Searching crystals that contain potassium for a wanted formation energy

The task was to find a crystal with a formation energy of −2.625 eV/atom, within 0.080 eV/atom, among 10 crystals that contain potassium. Calculations used PBE in VASP, one crystal after another. Earlier work had computed the mean nearest-neighbour distance for all candidates. The values follow.

| candidate | mean nearest-neighbour distance (Å) |
|---|---|
| KFeSeS (Cc) | 2.5103 |
| K2Au2GeSe4 (Fddd) | 2.6601 |
| KNiF3 (cubic perovskite) | 2.2075 |
| K2WCl6 (Fm-3m) | 2.6381 |
| KLaTi2O6 (Pmm2) | 2.0663 |
| KLiTa2Al2Bi2O12 (I4mm) | 2.0402 |
| KNa3Se2 (P-4m2) | 3.0511 |
| KYCr2O6 (P-6m2) | 2.0615 |
| K2TaBiO6 (P4/mmm) | 2.2046 |
| KLiTa2O6 (R3) | 2.0245 |

For crystals that contain potassium, earlier data linked mean nearest-neighbour distance and formation energy. A larger mean nearest-neighbour distance mostly came with a higher formation energy. That guided which candidate we tried.

The first candidate was KNiF3. Its formation energy came out as −2.217 eV/atom. Above the target. A crystal with a smaller mean nearest-neighbour distance was needed. We took KLiTa2Al2Bi2O12 (2.0402 Å), which gave −2.337 eV/atom. The result was above the target. We chose KLiTa2O6, whose mean nearest-neighbour distance was smaller at 2.0245 Å. It gave −2.653 eV/atom. That was within the tolerance, so this crystal was the one sought. No more crystals were tried.